## Tuning the density of CsYHgSe3 (Cmcm) through the biaxial strain in the (001) plane

To find the biaxial strain in the (001) plane at which CsYHgSe3 (Cmcm) attains a density of 5.890 g/cm³, within 0.020 g/cm³, we performed a series of PBEsol calculations with VASP 6.6.1. Since runs are possible only at -1, 0, +1 and +2 %, the answer is restricted to these values.

The first calculation, at −1 %, gives 6.086 g/cm³.

It is known that stretching a crystal usually lowers its density. As the current result was too high, this pointed to +1 % as the next setting, and the run there gave 5.879 g/cm³. The result is thus within the tolerance, and the search concluded after two runs in total.